## Finding the biaxial strain in the (0001) plane at which NaN3 (R-3m) reaches a target volume per atom

To find out at which biaxial strain in the (0001) plane the volume per atom of NaN3 (R-3m) equals 13.75 Å³ to within 0.03 Å³, a series of LDA calculations was run in SIESTA. Only the settings -1.6, -0.8, 0, +0.8 and +1.6 % were available for the runs.

The search begins at 0 %, where the result is 13.42 Å³.
Physics gives a clear hint here: stretching a crystal usually gives it more volume. With the value too low, the next setting to try was +0.8 %, and it produced 13.58 Å³.
The last two runs give a straight line that meets the target at roughly +1.65 %, and the run at the closest available setting, +1.6 %, gives 13.74 Å³.
This meets the target of 13.75 Å³ within the tolerance, which brought the search to an end.